Among 10 crystals of three elements, the one with a Young's modulus of 115 GPa, within 8 GPa, is sought. The Young's modulus is calculated for one candidate at a time with PBEsol in Quantum ESPRESSO.

The candidates are listed below together with their volume per atom, taken from earlier calculations.

| candidate | volume per atom (Å³) |
|---|---|
| CaMgS2 (P4/mmm) | 20.08 |
| MgAl2S4 (spinel) | 18.69 |
| Na4HI3 (Pm-3m) | 30.40 |
| BaIrO3 (cubic perovskite) | 12.92 |
| Na8Se3O (Pm-3m) | 22.79 |
| KNbO3 (cubic perovskite) | 12.64 |
| Al2SbP (R-3m) | 19.30 |
| Co3PtSi4 (R3) | 11.43 |
| Li8SeO3 (Pm-3m) | 10.29 |
| TiSi2C3 (P6_3mc) | 11.16 |

For crystals of three elements, a larger volume per atom has been found in earlier results to go mostly with a lower Young's modulus, and the selection was guided accordingly. Starting with Co3PtSi4, a value of 235 GPa is obtained. With the result above the target, CaMgS2 is selected next for its larger volume per atom of 20.08 Å³. This yields 112 GPa. This is within the tolerance of the target, 115 GPa, and this crystal is therefore identified as the one sought. The search ended after two runs.